This entry seeks, among 15 crystals of space group Imm2, one with an effective electron mass of 0.253 mₑ, within 0.020 mₑ. The effective electron mass is calculated for one candidate at a time with PBE in VASP.

Known values of the minimum direct gap from earlier calculations are collected for all candidates here.

| candidate | minimum direct gap (eV) |
|---|---|
| Si4SnC5 | 1.02 |
| Ga3In2P5 | 0.89 |
| KLi2AuO2 | 0.71 |
| SiGeC14 | 1.55 |
| LuAlGaN3 | 1.69 |
| Al2Ga3Sb2As3 | 0.33 |
| Si4GeSn | 0.33 |
| ZrTi2GeO8 | 1.48 |
| Ge3SnSe2S2 | 0.47 |
| SiC2 | 1.71 |
| Al2GaSb2As | 0.42 |
| BaAl2SnO6 | 0.98 |
| ScPb2BiO6 | 1.53 |
| Si3Ge3N8 | 2.10 |
| Al2GaP2N | 0.60 |

Among crystals of space group Imm2, a larger minimum direct gap has mostly gone with a larger effective electron mass in earlier results, and the search uses this to choose. For Ge3SnSe2S2, the first candidate, the calculation gives 0.183 mₑ. The value is below the target. A candidate with a larger minimum direct gap, Al2GaP2N at 0.60 eV, gives 0.160 mₑ. Contrary to the rule of thumb, Al2GaP2N lands further from the target. Other factors besides minimum direct gap play a part. With the result too low, Ga3In2P5 is chosen for its larger minimum direct gap of 0.89 eV. It returns 0.072 mₑ. The result for Ga3In2P5 moved away from the target, against the rule of thumb, so the minimum direct gap is not all that counts. Since the result falls short of the target, ScPb2BiO6 follows, its minimum direct gap being larger at 1.53 eV. The result is 0.643 mₑ. Joining the two latest results by a straight line points to a minimum direct gap of roughly 1.09 eV. Si4SnC5, with 1.02 eV, is nearest among those left and yields 0.299 mₑ. From a linear estimate the target lies near a minimum direct gap of 0.95 eV. Among the candidates left, BaAl2SnO6 at 0.98 eV is closest. It returns 0.258 mₑ. That value meets the target of 0.253 mₑ, so this crystal is the one looked for.